This search covers 9 crystals of space group Cm, and the aim is a minimum optical phonon frequency of 35.6 cm⁻¹ within 1.0 cm⁻¹. Candidates are calculated one by one with PBE+D3(BJ) in VASP 6.6.1. For each candidate, the bulk modulus is already known from earlier calculations:

```
candidate,bulk modulus (GPa)
HgPBr,28
Sn4Se5S3,35
In4Te2SeS,25
Al4Te2SeS,28
Sb4Te3Se2S,40
ZrHf2Se3S3,37
WMoTe4,48
AlB2PN2,81
Ga4Te2SeS,29
```

Guiding the choice is a trend seen in earlier results for crystals of space group Cm, where a higher bulk modulus mostly goes with a higher minimum optical phonon frequency.

First in line is HgPBr, whose minimum optical phonon frequency is 42.1 cm⁻¹.

With the result too high, In4Te2SeS is chosen for its lower bulk modulus of 25 GPa. It yields 34.6 cm⁻¹.

This crystal is the one the search was looking for, found after two runs.